Runs with PBEsol in VASP are used to determine the biaxial strain in the (100) plane at which KInBrCl (P4mm) has a band gap of 2.45 eV, within 0.01 eV. The settings open to calculation are limited to -1, 0, +1 and +2 %.

The search begins at 0 %, which gives 2.39 eV. The result falls short of the target, and a second point is needed to see which way to go. At -1 % the value is 2.36 eV. On a linear estimate from the two latest runs, the target lies near +2.0 %. The nearest setting is +2 %, giving 2.45 eV. The result is within the tolerance, and no further runs are needed.